On finding a specified surface energy among films with (11-20) faces

One of 10 films with (11-20) faces is to be identified whose surface energy comes to 0.636 J/m², within 0.040 J/m². The candidates are calculated in turn with PBE in the unnamed code. The mean nearest-neighbour distance of each candidate is known from earlier calculations and is listed in the following table.

| candidate | crystal structure | film | mean nearest-neighbour distance (Å) |
|---|---|---|---|
| GaInN2(11-20) | R3m | 8.5 Å | 1.977 |
| In5As4N(11-20) | R3m | 4.2 Å | 2.465 |
| CdSe(11-20) | NiAs type | 4.1 Å | 2.777 |
| Zn2Cu5(11-20) | R-3m | 3.9 Å | 2.499 |
| ScInO3(11-20) | R3c | 5.5 Å | 2.043 |
| Sc2SeC(11-20) | R3m | 9.5 Å | 2.215 |
| Ga4SbAsP2(11-20) | R3m | 6.1 Å | 2.423 |
| Mg4TeSe3(11-20) | R3m | 8.7 Å | 2.567 |
| Al2BiAs(11-20) | P3m1 | 8.6 Å | 2.535 |
| KCaCO3F(11-20) | P-6m2 | 7.7 Å | 1.784 |

For films with (11-20) faces, previous calculations indicate that the surface energy is mostly lower where the mean nearest-neighbour distance is larger. The candidates are selected on this basis.

The first calculation, for Mg4TeSe3(11-20), yields a surface energy of 0.367 J/m². Being below the target, the result points to a crystal with a smaller mean nearest-neighbour distance. For Ga4SbAsP2(11-20), with 2.423 Å, the calculation gives 0.561 J/m². The value lies below the target. Choosing a smaller mean nearest-neighbour distance, the next candidate is ScInO3(11-20) at 2.043 Å, giving 1.206 J/m². Being above the target, the result points to a crystal with a larger mean nearest-neighbour distance. For Sc2SeC(11-20), with 2.215 Å, the calculation gives 0.623 J/m². This is the crystal that was looked for, and the search stops here.